At which biaxial strain in the (001) plane does the mean nearest-neighbour distance of LaTi2AgO6 (P4/mmm) reach 2.101 Å, within 0.001 Å? This is answered with PBEsol calculations in VASP. The available settings are limited to 0, +1.2, +2.4 and +3.6 %.

Run 1 at 0 % yields 2.078 Å. Stretching a crystal usually moves its atoms apart. With the value too low, the next run uses +2.4 % and gives 2.093 Å.

From a straight line through the two latest results, the target is expected near +3.7 %. At +3.6 %, the nearest setting available, the result is 2.101 Å. The run at +3.6 % meets the target of 2.101 Å with 2.101 Å, after three runs.